The aim is to find, among 10 crystals of two elements, one whose minimum direct gap comes to 8.147 eV, within 0.300 eV. I ran LDA in Elk 10.4.9 for one candidate at a time. The geometries were relaxed with PBE in a separate step before I ran these calculations. The mean atomic mass of each candidate was already known. I list it below.

```
candidate     structure  mean atomic mass (u)
HfC         zinc blende                  95.3
K2Te       antifluorite                  68.6
SiO2             rutile                  20.0
AlF3          ReO3 type                  21.0
SiGe              P-6m2                  50.4
CaO           rock salt                  28.0
BN             wurtzite                  12.4
Cu2O              Pn-3m                  47.7
TlBr          rock salt                 142.1
GaP            wurtzite                  50.3
```

In my earlier results for crystals of two elements, those with a higher mean atomic mass mostly have a smaller minimum direct gap. I used this to guide the choice, but only within crystals of two elements.

1. First I calculated CaO and got 3.872 eV.
2. That is too low, so I moved to a crystal with a lower mean atomic mass: BN, at 12.4 u. It gave 8.127 eV.

That matches the target of 8.147 eV within the tolerance, which makes this crystal the one sought. The search took two runs.